The search covers 9 crystals of space group R3m that contain sulfur. The goal is a Fermi velocity of 5.169 ×10⁵ m/s, within 0.070 ×10⁵ m/s. One by one, candidates get a PBEsol calculation in SIESTA 5.4.2. For each candidate, the mean nearest-neighbour distance comes from earlier calculations. They are listed here.

| candidate | mean nearest-neighbour distance (Å) |
|---|---|
| InCuTeS | 2.43 |
| InAgTeS | 2.78 |
| TiAgS2 | 2.51 |
| ZrAgS2 | 2.61 |
| AuSbS2 | 2.57 |
| InCuSO | 2.28 |
| YNbCS | 2.37 |
| HfAgS2 | 2.59 |
| AlAgTeS | 2.65 |

The choice follows a trend seen in earlier results for crystals of space group R3m that contain sulfur. In these crystals, the Fermi velocity mostly rises with the mean nearest-neighbour distance. A larger mean nearest-neighbour distance usually means a higher Fermi velocity.

1. The first candidate is TiAgS2. Its Fermi velocity comes out at 3.626 ×10⁵ m/s.
2. The result is below the target. We turn to a crystal with a larger mean nearest-neighbour distance: InAgTeS, at 2.78 Å. Its result is 5.201 ×10⁵ m/s.

This is the crystal the search was looking for.